## Debye temperature across crystals that contain indium

We look for a crystal among 15 crystals that contain indium with a Debye temperature of 652 K. A deviation of up to 10 K is accepted. Each candidate is calculated separately with UPET at the PET-OMat-S level.

For all candidates, the mean atomic mass is known in advance:

| candidate | mean atomic mass (u) |
|---|---|
| GaIn2AsP2 (Cm) | 72.71 |
| Ga3InBAs5 (R3m) | 70.94 |
| Sc2InN3 (I4/mmm) | 41.13 |
| AlIn4As4P (Imm2) | 81.69 |
| In4BSb5 (R3m) | 107.89 |
| Ga3InSb4 (P-43m) | 101.38 |
| AlIn3SbAs3 (R3m) | 89.75 |
| In8Ni2AgAu (P422) | 111.73 |
| TiInN2 (P4/mmm) | 47.68 |
| ScGa3In2N6 (Cm) | 47.32 |
| NbInPt (half-Heusler) | 134.27 |
| Al2In4Sb3As3 (P3m1) | 91.94 |
| InCu6Bi (Pmm2) | 88.13 |
| InS (rock salt) | 73.44 |
| InRu (CsCl type) | 107.94 |

Among crystals that contain indium, a higher mean atomic mass mostly goes with a lower Debye temperature. This comes from earlier results. It helps us pick the next candidate.

The first candidate is InRu. Its Debye temperature comes out as 326 K. Below target. The next choice is ScGa3In2N6, with a lower mean atomic mass of 47.32 u. Its result is 473 K. The result is below the target. The next candidate should have a lower mean atomic mass. We take Sc2InN3, whose mean atomic mass is 41.13 u, and get 655 K. This is the crystal the search was after. It took three runs to find it.